For Ga3AlN4 (P3m1), the maximum zone-centre phonon frequency without LO shift should come to 750 cm⁻¹, within 2 cm⁻¹. Calculations with PBE in VASP determine the strain along [0001] under uniaxial stress needed. Calculations are available only at the following settings: -1, 0, +1 and +2 %.

At 0 %, the result is 740 cm⁻¹.

This is too low, and one run does not show which way to go. A second run at -1 % gives 749 cm⁻¹. Here the result meets the tolerance, and the search ends.